Search for the number of layers at which GeSe (R3m) reaches a target energy above the bulk

The energy above the bulk of GeSe (R3m) is to reach 0.908 J/m², within 0.030 J/m², by choice of the number of layers. Runs use rev-vdW-DF2 in Quantum ESPRESSO. The available settings are limited to 1, 2, 3 and 5 layers.

First run at 2 layers: 0.713 J/m².

Too low. With one run the direction is unknown, so a second run is made at 5 layers: 1.002 J/m².

Since the target falls between the results at 2 layers and 5 layers, the next run is at 3 layers: 0.891 J/m².

This meets the target within the tolerance. The search ends after three runs.